Among 10 crystals that contain nitrogen, we are looking for a band gap of 5.55 eV, within 0.10 eV, calculating one candidate after another with PBE0 in VASP 6.6.1. Before these calculations, we relaxed all structures with PBEsol. Below is the mean atomic mass for every candidate, known before the search starts.

```
candidate   structure  mean atomic mass (u)
Li6Br3N         Fm-3m                  29.5
Sc2AlN3         P-3m1                  26.5
Y2AsN            P3m1                  66.7
Si3N4           Fd-3m                  20.0
ScAl3Ga2N6         Cm                  29.1
TiSiN2O            Cm                  24.0
InBN2           I-42d                  38.4
YScGaN3            Cm                  40.9
HfSi2N4          Imma                  41.5
ScAl4GaN6          Cm                  25.6
```

We lean on earlier results for crystals that contain nitrogen, in which a higher mean atomic mass mostly goes together with a smaller band gap.

The first candidate is HfSi2N4, and it gives 2.55 eV. To bring the value up to the target, we chose a crystal with a lower mean atomic mass, namely TiSiN2O at 24.0 u. The result is 4.20 eV. Too low. Going to a lower mean atomic mass, we tried Si3N4 (20.0 u) and got 5.51 eV. This crystal meets the target of 5.55 eV, which completes the search.